The objective is to find, among 11 crystals that contain cadmium, a crystal whose volume per atom is 23.9 Å³ within 0.6 Å³. Each candidate is calculated separately with SevenNet-0 in SevenNet. The table below lists the known mean atomic mass for each candidate.

| candidate | structure | mean atomic mass (u) |
|---|---|---|
| Ba2CdB6O12 | R-3 | 30.66 |
| AlCdAsS | R3m | 61.59 |
| MgCdS2 | P4/mmm | 50.21 |
| HfCdO3 | C2/m | 67.78 |
| MgZn6CdS8 | P-42m | 49.09 |
| Al2CdSe4 | I-4 | 68.89 |
| Cd2TeSe | Pmn2_1 | 107.85 |
| Cd3Se2S | Cc | 87.87 |
| Mg3CdS4 | P3m1 | 39.20 |
| Zn3CdSe4 | P3m1 | 78.05 |
| CdPd | P4/mmm | 109.41 |

The selection relies on a trend seen in earlier results for crystals that contain cadmium: those with a higher mean atomic mass mostly have a larger volume per atom.

The first candidate is Zn3CdSe4, whose volume per atom comes out as 25.1 Å³.

To lower the result, the next crystal has a lower mean atomic mass: Al2CdSe4, at 68.89 u. Its calculation gives 26.8 Å³.

Contrary to the rule of thumb, the result for Al2CdSe4 is further from the target than before. This shows that the mean atomic mass is not all that matters, and the search goes on. With the result too high, a candidate with a lower mean atomic mass is selected, namely AlCdAsS at 61.59 u. It yields 24.4 Å³.

The search is therefore complete, with this crystal as the result after three runs.